At which shear strain between [001] and [110] does the band gap of AlAs (zinc blende) reach 1.33 eV, within 0.01 eV? I answer this with PBEsol calculations in Quantum ESPRESSO. The available settings are 0, +1.2, +2.4 and +3.6 %, and I have no runs between them.

At +2.4 %, the first result is 1.21 eV.

Too low so far. Since a single run does not fix the direction, I run at 0 % as well and get 1.33 eV.

It meets the target of 1.33 eV within the tolerance, so I made no further runs.